Finding the biaxial strain in its plane that gives HfSn3S8 (single layer) a chosen electron affinity

For HfSn3S8 (single layer), we search for the biaxial strain in its plane that gives an electron affinity of 5.532 eV within 0.009 eV. The calculations use HSE06@PBE in GPAW 26.7.0. The calculations start from crystal structures relaxed with PBEsol. Calculations are possible at -1, 0, +1 and +2 % and at no intermediate or further settings.

The first run, at +1 %, gives 5.587 eV.
This lies above the target, and a single run does not show which way to go, so we make a second run at +2 %, which gives 5.639 eV.
A straight line through the two latest results crosses the target near −0.1 %. We therefore calculate at 0 %, the nearest setting, and get 5.527 eV.
With this value inside the tolerance, no further run is needed.